For VMoS4 (P-3m1), I searched for the strain along [1-100] under uniaxial stress that gives a mean nearest-neighbour distance of 2.3610 Å within 0.0004 Å, using calculations with PBE+D3(BJ) in VASP. Only -1, -0.5, 0, +0.5 and +1 % could be used as settings in my runs.

At 0 %, where I began, the value came out as 2.3687 Å. Because stretching a crystal usually moves its atoms apart, and my value was too high, I tried -1 % next and obtained 2.3608 Å. That is close enough to the target of 2.3610 Å, and the search ended after two runs. From an interpolation between the runs, 2.3610 Å itself would be reached at about -0.975 %.